Among 8 crystals that contain tantalum, one with a density of states near the Fermi level of 0.692 states/eV per atom (tolerance 0.020 states/eV per atom) is sought. Each candidate is calculated in turn with rSCAN in GPAW 26.7.0. Structures: relaxed with r2SCAN before these calculations. Candidates with their known mean atomic mass:

| candidate | structure | mean atomic mass (u) |
|---|---|---|
| Ti3TaSi2Ge2 | Pmmm | 65.7 |
| TaMo5 | P4/mmm | 110.1 |
| TaAlRhRu | P4mm | 103.0 |
| TaVW2 | Pmmm | 149.9 |
| TaRu3 | Cu3Au type | 121.0 |
| TaAl5CuMo | P4/mmm | 59.4 |
| Ti2TaSi6 | C222 | 49.5 |
| TaWSiC | R3m | 101.2 |

For crystals that contain tantalum, earlier results link a higher mean atomic mass mostly to a higher density of states near the Fermi level. The next candidate is picked accordingly. First: Ti3TaSi2Ge2, giving 0.548 states/eV per atom. Below the target, so a higher mean atomic mass is needed: TaWSiC, at 101.2 u, gives 0.697 states/eV per atom. This is the crystal sought. The search took two runs.